Selecting from point defects in crystals that contain sulfur on the basis of change in volume per atom

Using VASP at the PBE+D3(BJ) level, we calculate the change in volume per atom of 14 point defects in crystals that contain sulfur one at a time until a value of −3.4 %, within 0.2 %, is found.

The table below gives the distance to the site's neighbours of each candidate, taken from previous calculations.

```
candidate   crystal structure                      defect  mean distance to neighbours (Å)
ZrNbTeS3                 P3m1  Sc-doped, cell of 24 atoms                             2.46
TaMoTe2S2               P-6m2   I-doped, cell of 24 atoms                             2.78
Sn3Se2S4                P-3m1  Al-doped, cell of 36 atoms                             2.48
Sn2Te2SeS                P3m1                      25% Bi                             2.93
PtSnSe3S                 P3m1   N-doped, cell of 24 atoms                             2.20
ScAgP2S6                P-31c  La-doped, cell of 40 atoms                             2.89
Mo4TeSe5S2               P3m1  Cl-doped, cell of 36 atoms                             2.50
TaNbSe3S                 P3m1  In-doped, cell of 24 atoms                             2.73
GaInS2                  P-6m2  Sn-doped, cell of 32 atoms                             2.58
In6Te3Se2S               P3m1  Pb-doped, cell of 48 atoms                             2.89
Mo4SeS7                  P3m1                     3.57% N                             2.01
GaInSeS                    Cm  Cl-doped, cell of 36 atoms                             2.76
Hf2SnS6                 P-3m1  Cl-doped, cell of 36 atoms                             2.65
Sn2TeSeS2                P3m1  Sb-doped, cell of 24 atoms                             2.86
```

Previous results for point defects in crystals that contain sulfur reveal a positive correlation: those with a larger distance to the site's neighbours mostly exhibit a larger change in volume per atom. This informs the order of evaluation. For the first candidate, La-doped ScAgP2S6, the calculated change in volume per atom is 2.6 %. Since the result lies above the target, the next candidate should have a smaller distance to the site's neighbours. The choice is N-doped PtSnSe3S (2.20 Å), giving −3.9 %. With the value too low, a larger distance to the site's neighbours is sought, and Al-doped Sn3Se2S4 (2.48 Å) is selected. It returns −3.4 %. The result agrees with −3.4 % within the tolerance, so this crystal is the one sought.